Goal: find, among 10 crystals of three elements, one with an effective hole mass of 1.9 mₑ (±0.1 mₑ). Each candidate is calculated in turn with PBE in GPAW.

Previous calculations provide the band gap for each candidate, listed below.

\begin{tabular}{lr}
\hline
candidate & band gap (eV) \\
\hline
CuAgBr2 (R3m) & 0.38 \\
OsAsP (Pmn2\_1) & 0.73 \\
AlInO3 (R-3c) & 2.03 \\
CaMg2As2 (P-3m1) & 1.27 \\
Tl6WO6 (R-3) & 1.64 \\
ZrMo2O8 (C2/c) & 2.82 \\
Cs2TeSe2 (Cmc2\_1) & 0.81 \\
ScTaO4 (P-4m2) & 2.57 \\
Al3FeO6 (R3) & 0.81 \\
Al3BiSb2 (I-4m2) & 0.68 \\
\hline
\end{tabular}

Earlier results for crystals of three elements show that a larger band gap mostly goes with a larger effective hole mass, which guides the choice here. Starting with Al3BiSb2: 0.1 mₑ. Too low. A larger band gap should help, so the next candidate is ZrMo2O8, with a band gap of 2.82 eV. It gives 1.9 mₑ. That is the one, so no further candidates need to be checked.